**Finding a wanted minimum direct gap among crystals that contain tin**

Target: a minimum direct gap of 1.86 eV, within 0.20 eV, among 10 crystals that contain tin. Candidates are computed in turn with HSE06@PBE in GPAW 26.7.0. The structures were relaxed beforehand with r2SCAN, a different method.

Known mean atomic mass of the candidates:

| candidate | mean atomic mass (u) |
|---|---|
| K2Sn2Se5 (C2/c) | 79 |
| GeSnTeSe (R3m) | 99 |
| Sr3ZrSn2O9 (Cmmm) | 49 |
| GeSnO4 (P321) | 43 |
| ZrHf2SnS8 (I-42m) | 69 |
| ZnSnO3 (R3c) | 46 |
| Sr3Zr2SnO9 (P4/mmm) | 47 |
| Si3Sn (Pmn2_1) | 51 |
| Ge2SnO6 (C2/c) | 40 |
| Mg4ZrSnO8 (P2/m) | 31 |

The choice is guided by earlier results for crystals that contain tin: a higher mean atomic mass has mostly come with a smaller minimum direct gap.

The first candidate, Sr3ZrSn2O9, gives 4.71 eV.

This is too high. The next candidate should have a higher mean atomic mass. K2Sn2Se5, at 79 u, gives 1.78 eV.

That matches the target of 1.86 eV, so this is the crystal sought, found after two runs.